This entry records the search for a crystal, among 13 crystals of space group P4/mmm, with an electronic permittivity of 4.131, within 0.100. The electronic permittivity is calculated with PBEsol in Quantum ESPRESSO, one candidate at a time. The band gap of each candidate is known from earlier calculations and is listed below.

| candidate | band gap (eV) |
|---|---|
| KN3 | 3.5 |
| BaSrF4 | 6.5 |
| SrZnF4 | 4.0 |
| RbN3 | 3.7 |
| MgCdF4 | 3.8 |
| BaLi4Se2I2 | 1.3 |
| NaLiCl2 | 5.4 |
| Ba2TeS | 1.5 |
| Li2BrCl | 5.5 |
| LiAgCl2 | 1.2 |
| YHF2 | 3.9 |
| NaAgCl2 | 1.2 |
| BaSr2Ti3O9 | 1.8 |

In earlier results for crystals of space group P4/mmm, those with a larger band gap have, for the most part, a lower electronic permittivity. The selection of candidates takes this into account.

For the first candidate, NaLiCl2, the calculation yields 2.764. Too low. The search turns to KN3, whose band gap of 3.5 eV is smaller, and finds 2.480. Contrary to expectation, KN3 gives a value further from the target. The band gap is evidently not the only factor, and the search proceeds. With the value too low, BaLi4Se2I2 is chosen next for its smaller band gap of 1.3 eV. The calculation returns 4.125. This lies within the tolerance around the target of 4.131, so this crystal is the one sought. The search required three runs.